**Which of the films that contain iodine has the desired electron affinity?**

The question is which of 13 films that contain iodine has an electron affinity of 1.82 eV, within 0.10 eV. The electron affinity was calculated for one candidate at a time, with PBE in VASP. The mean nearest-neighbour distance of each candidate is known from earlier calculations and is listed below.

| candidate | crystal structure | film | mean nearest-neighbour distance (Å) |
|---|---|---|---|
| KIO4(001) | I4_1/a | 13.0 Å | 1.98 |
| NaAlAsI(110) | Fmmm | 8.8 Å | 2.66 |
| Li4IN(11-20) | R-3m | 7.7 Å | 2.10 |
| TlI(001) | rock salt | 7.1 Å | 3.33 |
| Cs2SnI4Br2(110) | Imm2 | 13.7 Å | 3.05 |
| Cs2PdI2F4(100) | C2/m | 17.7 Å | 2.39 |
| CsK2I3(110) | – | 10 Å, K at the surface | 3.83 |
| AgIO4(110) | I-42m | 7.4 Å | 1.89 |
| LiI(110) | rock salt | 17.0 Å | 2.85 |
| Cs2SnI6(111) | Fm-3m | 7.0 Å | 3.16 |
| La2I3Cl3(0001) | – | 9 Å, I at the surface | 2.95 |
| SrLaI4(001) | C2/c | 6.2 Å | 3.24 |
| Cs2KI3(001) | – | 11 Å, Cs at the surface | 3.60 |

For films that contain iodine, previous results indicate that the mean nearest-neighbour distance and the electron affinity tend to move in opposite directions: where the mean nearest-neighbour distance is larger, the electron affinity is mostly smaller. This informs the order of candidates.

For the first candidate, Cs2SnI6(111), the electron affinity comes out as 5.06 eV. Since the result is above the target, I chose a crystal with a larger mean nearest-neighbour distance, namely Cs2KI3(001) (3.60 Å), which gave 1.15 eV. Draw a straight line through the last two points. It reaches the target at a mean nearest-neighbour distance of roughly 3.52 Å. TlI(001), at 3.33 Å, is the closest match left. It gives 2.61 eV. I have to report that the search did not turn up the crystal. From the data collected so far, and following the selection rule, its mean nearest-neighbour distance ought to lie between 3.33 Å and 3.60 Å. No candidate that has not yet been tried sits in that window. For reference, the closest result was 1.15 eV for Cs2KI3(001).